## A crystal with a chosen band gap among crystals that contain magnesium

We search 12 crystals that contain magnesium for a band gap of 0.9 eV, within 0.2 eV, calculating one candidate at a time with LDA in FLEUR MaX-R8.1. Before these calculations, the crystal structures had been relaxed with r2SCAN. The table below gives the known mean atomic mass of every candidate.

\begin{tabular}{lr}
\hline
candidate & mean atomic mass (u) \\
\hline
MgAuPd2 (P4\_2/mmc) & 108.5 \\
MgGeP2 (I-42d) & 39.7 \\
MgCuSb (half-Heusler) & 69.9 \\
MgZnTe2 (P-4m2) & 86.2 \\
MgZnAsCl (P3m1) & 50.0 \\
Mg3ZnS4 (C2/m) & 33.3 \\
MgCoO2 (R-3m) & 28.8 \\
Mg3As2 (P-3m1) & 44.6 \\
MgO (R-3m) & 20.2 \\
Mg5Te3Se2 (C2/m) & 66.2 \\
SrMg2Bi2 (P-3m1) & 110.8 \\
MgF2 (rutile) & 20.8 \\
\hline
\end{tabular}

Among crystals that contain magnesium, a higher mean atomic mass has mostly gone with a smaller band gap in earlier results, and the search uses this. First comes MgGeP2, whose band gap is 1.3 eV. The last value is too high. A higher mean atomic mass points to Mg3As2, at 44.6 u, which gives 0.8 eV. This result lies within the tolerance, which identifies the crystal being searched for.